# How the biaxial strain in the (010) plane can be chosen to give W3MoS8 (Imm2) a set minimum direct gap

We now ask at which biaxial strain in the (010) plane the minimum direct gap of W3MoS8 (Imm2) reaches 1.49 eV, to within 0.01 eV, and we answer this with calculations using PBE in CP2K 2026.2. All crystal structures had first been relaxed with PBE+D3(BJ), and the calculations were then carried out on those structures. The only settings at which we can run the calculation are -3, -2, -1 and 0 %.

The first run, at 0 %, gives 1.56 eV.

A value that is too high at an end of the range tells us which way to go, since settings exist on one side only. The next step is −1 %, and this run gives 1.50 eV.

This meets the target of 1.49 eV within the tolerance, which brings the search to an end.